For Li4BrCl3 (C2/m), we vary the biaxial strain in the (010) plane until the mean nearest-neighbour distance matches 2.546 Å within 0.004 Å. All runs use PBE in SIESTA. The available settings are limited to -2.4, -1.2, 0, +1.2 and +2.4 %.

We start at 0 % and obtain 2.570 Å. We know that stretching a crystal usually moves its atoms apart. As the present value is too high, the search continues with -2.4 % and obtains 2.527 Å. The last two runs define a straight line that meets the target at about -1.3 %. We therefore calculate at -1.2 %, the nearest option, which gives 2.548 Å. The result meets the target of 2.546 Å within the tolerance, so the search stops after three runs.